Density across crystals of space group P4/mmm: finding a crystal with a set value

Suppose a density of 10.555 g/cm³ is required, within 0.300 g/cm³. Which of 13 crystals of space group P4/mmm provides it? We calculate candidates one at a time, using Quantum ESPRESSO 7.5 with PBEsol. We start from the mean atomic mass, which is known for all candidates:

\begin{tabular}{lr}
\hline
candidate & mean atomic mass (u) \\
\hline
Fe6CoPd5 & 77.2 \\
TiTa & 114.4 \\
CuPtTe2 & 128.5 \\
Co6WMo & 79.2 \\
Al2NiOs & 75.7 \\
BaCaNb2O6 & 45.9 \\
GaH2F & 22.7 \\
VZn2Au & 94.7 \\
Sc2SN & 34.0 \\
La2SbAs & 118.6 \\
Sc2CN & 29.0 \\
K2ClF & 33.2 \\
ZnGeTe2 & 98.3 \\
\hline
\end{tabular}

To guide the choice, we use a trend from earlier results for crystals of space group P4/mmm: those with a higher mean atomic mass mostly have a higher density.

For K2ClF, the first candidate, the result is 2.150 g/cm³.

Too low, then. Next is CuPtTe2, whose mean atomic mass of 128.5 u is higher, and it yields 10.373 g/cm³.

That result matches the target of 10.555 g/cm³, and the search stops after two runs.